For TaW2N3 (Amm2), the question is which biaxial strain in the (100) plane gives a volume per atom of 10.385 Å³, to within 0.030 Å³. It is answered with MACE-MPA-0 calculations in MACE. The choice of setting is confined to -1.5, 0, +1.5 and +3 %.

A first run at 0 % yields 10.176 Å³. So far the value is too low. It is known that stretching a crystal usually gives it more volume. Accordingly, +3 % is tried next and gives 10.567 Å³. From the last two runs, a linear estimate places the target at roughly +1.6 %. The run at +1.5 %, the nearest setting, yields 10.369 Å³. That meets the target of 10.385 Å³ within the tolerance, and the search stops after three runs.